The aim is to find the biaxial strain in the (001) plane at which the strain normal to the plane of AlCl3 (C2/m) comes to -0.56 %, within 0.06 %, using PET-MAD-S 1.6+D3(BJ) calculations in UPET. Calculations can be carried out only at the following settings: -2.4, -1.2, +1.2 and +2.4 %.

A first run at -1.2 % yields 0.32 %. At this stage the value is too high. Given that a crystal that is stretched in a plane usually gets thinner across it, +2.4 % is the setting to try next, and it gives -0.53 %. Here the result falls within the tolerance, which concludes the search.